Here I look among 10 crystals that contain arsenic for one with a maximum zone-centre phonon frequency without LO shift of 602 cm⁻¹ within 20 cm⁻¹, calculating each candidate in turn with PBE in VASP. Here is the volume per atom of each candidate as known from earlier calculations.

```
candidate   structure  volume per atom (Å³)
Li2NbAsO6         R-3                 9.871
RbMg2AsS        I-4m2                31.092
Ca4As2O        I4/mmm                23.078
SrNbAsO6         P312                13.978
AlBAs2          P-4m2                18.538
Cs2CuAsBr6      Fm-3m                31.710
GaB2As3          Imm2                16.761
LaAs        rock salt                29.682
GaInSbAs         Pmm2                29.846
AlInBiAs           Pm                31.136
```

Earlier results for crystals that contain arsenic show that those with a larger volume per atom mostly have a lower maximum zone-centre phonon frequency without LO shift. I use this to choose the next candidate.

I begin with LaAs and get a maximum zone-centre phonon frequency without LO shift of 121 cm⁻¹. Too low. I move to a smaller volume per atom and choose SrNbAsO6 (13.978 Å³), which gives 710 cm⁻¹. The straight line through the last two results crosses the target at a volume per atom of about 16.858 Å³. I therefore calculate GaB2As3 (16.761 Å³), which gives 625 cm⁻¹. Linear estimate: a volume per atom of about 17.514 Å³. Among the remaining crystals AlBAs2 is closest, with 18.538 Å³, and I find 592 cm⁻¹. This crystal meets the requirement, and the search ends.